Finding the pressure that gives Si3GeC4 (Pmm2) a chosen volume per atom

This section determines the pressure that brings the volume per atom of Si3GeC4 (Pmm2) to 11.153 Å³ within 0.020 Å³. The calculations use rev-vdW-DF2 in VASP. Our calculations admit no settings other than 0, 1, 2 and 4 GPa.

We start the search at 1 GPa, which gives 11.250 Å³. So far the value is too high. Given that pressure lowers the volume per atom, the search turns to 2 GPa, where the calculation yields 11.150 Å³. Here the result reaches the target of 11.153 Å³ within the tolerance, and the search ends. Interpolation places the setting for exactly 11.153 Å³ at about 1.97 GPa.